Calculations with mBJ in VASP, done for one candidate at a time, are used to find which of 15 crystals of space group R3m has a minimum direct gap of 4.03 eV, within 0.10 eV. With PBE, the crystal structures had been relaxed prior to the calculations reported here.

For each candidate, the table gives the known mean atomic mass.

```
candidate,mean atomic mass (u)
MgCdS2,50
Al3GaSb4,80
Si6GeC7,23
ZnCdSe2,84
GaInCdO4,52
NaBiTeSe,110
Mg2Zn5O7,35
ZnCdTe2,108
GaInSbAs,95
Si3Sn,51
KNbSe3,74
Hf4SeS7,85
Ge2SiN4,33
Be2Cd3S5,52
Al2BiAs,84
```

Since earlier results for crystals of space group R3m show a smaller minimum direct gap mostly where the mean atomic mass is higher, the candidates are chosen with this in mind.

Starting with GaInCdO4, the calculation gives 2.41 eV.

This is too low, so a crystal with a lower mean atomic mass comes next: Si6GeC7, whose mean atomic mass is 23 u. It gives 4.02 eV.

With this crystal found, the search is complete after two runs.